Thickness of a film with (100) faces and the mean nearest-neighbour distance of Sr2FeCuSO3 (P4/nmm)

Problem: determine the thickness of a film with (100) faces that gives Sr2FeCuSO3 (P4/nmm) a mean nearest-neighbour distance of 2.119 Å ± 0.002 Å. Method: PBEsol, as run in the unnamed code. Runs can be carried out at 3.8, 5.8, 7.7 and 9.6 Å, and at no other setting.

The first run, at 9.6 Å, gives 2.136 Å. An extreme setting was used first, and the value it produced is above the target. Because no setting lies further out, the search proceeds inward to 7.7 Å, which gives 2.128 Å. The direction was right, but the value is still short of the target. A run further along, at 5.8 Å, gives 2.120 Å. This is within the tolerance, so the search ends.

For reference, the runs described so far are listed below in chronological order.

```
thickness (Å)  mean nearest-neighbour distance (Å)
9.6                                          2.136
7.7                                          2.128
5.8                                          2.120
```